At which pressure does the lattice parameter a of Al2In4As3N3 (P3m1) come to 3.74 Å, within 0.01 Å? r2SCAN calculations in VASP 6.6.1 were used to find out. Runs were restricted to 0, 1.5, 3 and 6 GPa.

The search started at 0 GPa, which gave 3.79 Å. Because pressure usually shortens the lattice parameters, and because the value so far was too high, the search continued with 3 GPa. This run gave 3.74 Å. The result met the target of 3.74 Å within the tolerance, so no further runs were made.